To identify which of 9 crystals of space group Amm2 that contain oxygen has a shear modulus of 90 GPa, within 2 GPa, candidates are calculated singly with r2SCAN in the unnamed code.

Earlier calculations give the following values of volume per atom for the candidates.

| candidate | volume per atom (Å³) |
|---|---|
| MgTaVO6 | 15.6 |
| MgZn2CdO4 | 13.4 |
| ScVPb2O6 | 13.7 |
| MgTa2O6 | 17.0 |
| MgZr4ZnO10 | 13.5 |
| MgZnSi4O10 | 9.5 |
| MgZnSn4O10 | 13.0 |
| NbInPb2O6 | 14.5 |
| ScTaPb2O6 | 13.8 |

Earlier results for crystals of space group Amm2 that contain oxygen show that a larger volume per atom mostly comes with a lower shear modulus. This trend guides the choice of candidates.

Candidate 1 is NbInPb2O6, and the result is 36 GPa. Too low. Moving to a smaller volume per atom, the next candidate is MgZnSn4O10 (13.0 Å³), with a result of 62 GPa. The value lies below the target, so MgZnSi4O10, whose volume per atom is smaller at 9.5 Å³, is calculated next. It gives 91 GPa. The search ends here, since this crystal meets the target within the tolerance.